## Finding a target minimum direct gap among crystals that contain bismuth

Which of 13 crystals that contain bismuth has a minimum direct gap of 1.62 eV, within 0.07 eV? The minimum direct gap is calculated for one candidate at a time, with rev-vdW-DF2 in VASP.

For every candidate, the mean atomic mass is known in advance:

| candidate | mean atomic mass (u) |
|---|---|
| AgBiTeCl2 (Cmcm) | 103.1 |
| BiSbTe2S (Cm) | 123.6 |
| KBiO2 (R-3m) | 70.0 |
| PbBi2Te4 (R-3m) | 162.2 |
| GeBi2Te2S2 (R3m) | 115.7 |
| Bi4Te5Se (R-3m) | 155.3 |
| Bi3SbTe6 (Pm) | 151.4 |
| Bi2TeSeS (C2/m) | 131.3 |
| Ge2BiSb3Te8 (Cm) | 124.3 |
| BiF5 (P6_3/mmc) | 50.7 |
| SnBi2Sb2Te7 (P3m1) | 139.4 |
| Sc2BiClO4 (P4/mmm) | 49.8 |
| BiSbTeSe2 (R3m) | 123.3 |

We can use a trend here. Earlier results for crystals that contain bismuth show that the minimum direct gap is mostly smaller where the mean atomic mass is higher. This points to the next candidate.

We start with BiSbTe2S. The result is 0.53 eV. Below target, so the search turns to a lower mean atomic mass. KBiO2 has 70.0 u and gives 1.71 eV. Above target, so the search turns to a higher mean atomic mass. AgBiTeCl2 has 103.1 u and gives 1.59 eV. This is within the tolerance. It is the crystal we were looking for.